Given 15 crystals of space group R3m that contain tin, we look for one whose mean nearest-neighbour distance equals 2.444 Å within 0.040 Å, calculating candidates one by one with PBEsol in SIESTA 5.4.2. The mean atomic mass is already known for each candidate:

```
candidate    mean atomic mass (u)
Ge4SnTe2Se3                    90
Zn4SnO5                        46
Si3Ge4Sn                       62
Ag3Pd3Sn2                     110
Mg4SnTeSe4                     66
Ge2SnPb                       118
Si2GeSn                        62
Si3SnO8                        28
Li4InAu2Sn                     82
Li4Au2SnPb                     93
CdSnTeSe                      109
Si2Ge3Sn2C                     65
CuSnSb2                       106
Ni4CuAgSn2                     80
Cd2SnPb2Te5                   140
```

The choice is guided by a trend seen in earlier results for crystals of space group R3m that contain tin: a higher mean atomic mass mostly comes with a larger mean nearest-neighbour distance. For Ge4SnTe2Se3, the first candidate, the calculation gives 2.811 Å. The value exceeds the target, so the choice moves to a lower mean atomic mass. Si2GeSn (62 u) gives 2.460 Å. At 2.460 Å, Si2GeSn fulfils the condition, and the search is complete after two runs.